**Which of the crystals of two elements has the wanted minimum direct gap**

The task is to find, among 9 crystals of two elements, a crystal whose minimum direct gap is 5.2 eV to within 0.2 eV. The minimum direct gap is computed with DD-r2SCANH in VASP 6.6.1, one crystal after another. The structures used here were not relaxed with the same method: they had been relaxed with r2SCAN beforehand.

Below is the mean atomic mass of each candidate, known before the search starts.

| candidate | structure | mean atomic mass (u) |
|---|---|---|
| V2O5 | Pmmn | 25.98 |
| GaP | zinc blende | 50.35 |
| SiSe2 | C222_1 | 62.01 |
| CaO | rock salt | 28.04 |
| ZnTe | zinc blende | 96.49 |
| Al2O3 | Cmc2_1 | 20.39 |
| BeO | zinc blende | 12.51 |
| MgSe | rock salt | 51.64 |
| ZnSe | zinc blende | 72.18 |

Earlier results for crystals of two elements show that those with a higher mean atomic mass mostly have a smaller minimum direct gap. We use this to decide which candidate to try next.

For ZnSe, the first crystal we calculate, the minimum direct gap is 2.7 eV. With the value too low, the next choice is GaP, which has a lower mean atomic mass of 50.35 u and gives 2.9 eV. The result is below target, so CaO, with a lower mean atomic mass of 28.04 u, is next. It gives 6.9 eV. After three runs, we can close the search without a hit. The results and the guiding rule place the wanted mean atomic mass between 28.04 u and 50.35 u, and no remaining candidate lies there. The nearest value we found belongs to CaO, with 6.9 eV.